Solution: tuning the lattice parameter a of NaI (rock salt) through the pressure

I search for the pressure at which the lattice parameter a of NaI (rock salt) comes to 6.24 Å, accepting a deviation of 0.01 Å. Each run is a PBEsol calculation in VASP 6.6.1. For the calculations, I am limited to 0, 0.5, 1, 1.5 and 2 GPa.

A first run at 0 GPa yields 6.39 Å.

The result is too high. I know that pressure usually shortens the lattice parameters, so the next setting is 0.5 GPa. It gives 6.34 Å.

From the last two points, a straight line gives roughly 1.50 GPa. The closest setting I can use is 1.5 GPa, and it gives 6.24 Å.

This is within the tolerance, so the search ends here after three runs.